# The lattice parameter a of IrMoO4 (Cmmm) as a function of pressure: work so far

Using PET-OMat-S in UPET, we search for the pressure that brings the lattice parameter a of IrMoO4 (Cmmm) to 6.35 Å, accepting any result within 0.01 Å. The calculations can be done at 0, 5, 10, 15 and 20 GPa and at no other settings.

Our first calculation was done at 0 GPa. It gives 6.51 Å. Our current value was too high. Physics helps here: pressure usually shortens the lattice parameters. That fixes the side of the next setting, 10 GPa, and the run there gave 6.40 Å. A straight line through the last two runs reaches the target at about 14.5 GPa. The nearest setting available is 15 GPa, and it gives 6.35 Å. The value is within the tolerance, and we stopped the search at this point, after three runs in total.